One of 11 crystals that contain bromine is to be found whose bulk modulus is 30.6 GPa, to within 1.0 GPa. r2SCAN calculations in the unnamed plane-wave code treat one candidate at a time.

Each candidate's volume per atom, as found in earlier calculations, is given in the table.

| candidate | structure | volume per atom (Å³) |
|---|---|---|
| Cu4Br3Cl | P-43m | 21.729 |
| CsSnBr3 | cubic perovskite | 39.541 |
| Ag4Br3Cl | P-43m | 29.507 |
| Ag3Br2Cl | P-3m1 | 23.213 |
| Cd3Br4F2 | I4/mmm | 30.110 |
| Cs2ScInBr6 | Fm-3m | 38.479 |
| AgBr | zinc blende | 30.454 |
| Ba4I2BrClF4 | I4mm | 27.623 |
| CsRbBr2 | P4/mmm | 37.781 |
| Ag3IBr2 | P-3m1 | 25.695 |
| RbKBr2 | P4/mmm | 33.301 |

Earlier results for crystals that contain bromine show that those with a larger volume per atom mostly have a lower bulk modulus. This guides the choice.

Starting with Cu4Br3Cl, the calculation gives 51.2 GPa. Too high, so next a crystal with a larger volume per atom: RbKBr2, at 33.301 Å³. It gives 18.0 GPa. A linear estimate puts the target at a volume per atom of about 28.909 Å³. Ag4Br3Cl, at 29.507 Å³, is the nearest remaining candidate and gives 32.8 GPa. Linear estimate from the last two results: volume per atom about 30.071 Å³. The nearest remaining candidate, Cd3Br4F2 at 30.110 Å³, gives 31.3 GPa. The search is over: this is the crystal sought. Total: four runs.